## Finding the biaxial strain in the (001) plane that gives Sr2HfTiO6 (Amm2) a target band gap

We want the biaxial strain in the (001) plane at which Sr2HfTiO6 (Amm2) has a band gap of 3.063 eV, to within 0.020 eV. The runs use r2SCAN in the unnamed plane-wave code. The available settings are -1.5, 0, +1.5 and +3 %. There are no runs at any other setting.

At +3 %, the result is 2.946 eV. Too low at an extreme setting means the search can only move one way. The next run uses +1.5 % and returns 3.054 eV. Inside the tolerance. The search finishes after two runs.